**Dependence of the density of HgCdSe2 (P3m1) on pressure**

Calculations with PBE in VASP 6.6.1 locate the pressure that brings the density of HgCdSe2 (P3m1) to 7.0 g/cm³, within 0.1 g/cm³. The runs are restricted to 0, 1, 2, 3 and 4 GPa.

Run one, at 0 GPa, gives 6.4 g/cm³.

With the current value too low, the search moves to 2 GPa, because pressure raises the density. This setting gives 6.7 g/cm³.

A linear estimate places the target at about 4.0 GPa. The run at the nearest setting, 4 GPa, yields 7.0 g/cm³.

As this lies within the tolerance, no further runs are needed. The search took three runs.